For 14 crystals of space group P-3m1 that contain nickel I look for a mean nearest-neighbour distance of 2.56 Å, allowing 0.01 Å. The mean nearest-neighbour distance is calculated in VASP with PBEsol, one candidate after another.

I list the candidates with their mean atomic mass, which is known in advance.

| candidate | mean atomic mass (u) |
|---|---|
| NiRu5 | 94.0 |
| AlNi2 | 48.1 |
| Ga3Ni2Ru | 71.3 |
| AlIn2Ni3 | 72.1 |
| Ti3NiRh2 | 68.0 |
| ScAl3Ni2 | 40.5 |
| NiRu2 | 86.9 |
| Sc3NiPt2 | 97.3 |
| NiAg2PdSn4 | 107.0 |
| Ga2Ni9Ge | 61.7 |
| Al2InNi3 | 57.5 |
| NiSn2 | 98.7 |
| NiIr | 125.5 |
| Ni2Cu | 60.3 |

I choose candidates with the help of earlier results for crystals of space group P-3m1 that contain nickel: in these, the mean atomic mass and the mean nearest-neighbour distance mostly rise together, so a higher mean atomic mass points to a larger mean nearest-neighbour distance. A first calculation, for NiRu2, gives a mean nearest-neighbour distance of 2.59 Å. That is too high, so I turn to a crystal with a lower mean atomic mass: AlIn2Ni3, whose mean atomic mass is 72.1 u. It gives 2.57 Å. This is the crystal I was looking for.